The aim was to find, among 10 crystals of space group Fm-3m that contain bromine, a crystal with a volume per atom of 33.1 Å³ within 0.5 Å³. Calculations used PET-OMat-S in UPET, one candidate after another. The table gives the mean atomic mass, known beforehand for all candidates.

| candidate | mean atomic mass (u) |
|---|---|
| K2ReBr6 | 83 |
| Tl3PBr6 | 112 |
| Rb2AgBiBr6 | 97 |
| Cs2TlBiBr6 | 116 |
| Cs2PtBr6 | 104 |
| Cs3SbBr6 | 100 |
| Na2CuPbBr6 | 80 |
| Cu6Br3N | 63 |
| Cs2CaZnBr6 | 85 |
| Cs2InAuBr6 | 106 |

We guided the choice by a trend seen in earlier results for crystals of space group Fm-3m that contain bromine. Those with a higher mean atomic mass mostly show a larger volume per atom.

1. For Cs2TlBiBr6, the first candidate, the volume per atom is 44.4 Å³.
2. To lower the result, we chose Rb2AgBiBr6, whose mean atomic mass is lower (97 u). This gives 37.2 Å³.
3. A linear estimate places the target near a mean atomic mass of 86 u. The closest remaining candidate is Cs2CaZnBr6, with 85 u, which gives 34.5 Å³.
4. A straight line through the last two results puts the target at a mean atomic mass of about 79 u. Of the remaining candidates, Na2CuPbBr6 comes nearest (80 u). It gives 32.9 Å³.

It is therefore the crystal we were looking for. The search took four runs.